At which thickness of a film with (100) faces does the density of states near the Fermi level of SrAl4 (I4/mmm) come to 0.52 states/eV per atom, within 0.01 states/eV per atom? We answer this with r2SCAN calculations in VASP. Runs are possible only at 6.6, 8.8, 11 and 13.2 Å.

Run 1 at 11 Å gives 0.33 states/eV per atom. The value is too low, but a single run cannot tell which way to move. At 13.2 Å we get 0.27 states/eV per atom.

The change went the wrong way. Going to the other side, at 6.6 Å, gives 0.52 states/eV per atom. This is close enough to the target, and the search ends after three runs.